# Search over pressure for the lattice parameter c of Zr2InS3 (P-3m1)

Zr2InS3 (P-3m1): the pressure that gives a lattice parameter c of 10.887 Å within 0.007 Å is sought. Each run uses MACE-MPA-0 in MACE 0.3.16. The grid of settings is fixed at 0, 0.5, 1 and 1.5 GPa, so every run has to use one of these.

Starting at 0 GPa: 11.026 Å.

As pressure usually shortens the lattice parameters, a value that is too high calls for a step toward 0.5 GPa. That run gives 10.956 Å.

Drawing a line through the last two results gives about 0.99 GPa. At 1 GPa the result is 10.914 Å.

The last two runs put the target at about 1.32 GPa on a straight line. The closest setting, 1.5 GPa, gives 10.884 Å.

This result is close enough to 10.887 Å, and the search ends.